Which pressure brings the lattice parameter a of KLiTa2O6 (R32) to 5.436 Å? We accept anything within 0.006 Å. To find out, we run PBEsol in VASP 6.6.1. Nothing between the listed points is computed. The available settings are 0, 2, 4 and 8 GPa.

First try: 2 GPa. That gives 5.464 Å. Right now we are too high. From physics, pressure usually shortens the lattice parameters. So the next run should use 8 GPa. That run gives 5.384 Å. Use the last two points for a linear estimate. That gives about 4.1 GPa. The available setting nearest to it is 4 GPa, with 5.435 Å. This meets the target 5.436 Å within the tolerance. No more runs are needed.

Every run described above is in the next table. The rows follow the order of the runs.

\begin{tabular}{lr}
\hline
pressure (GPa) & a (Å) \\
\hline
2 & 5.464 \\
8 & 5.384 \\
4 & 5.435 \\
\hline
\end{tabular}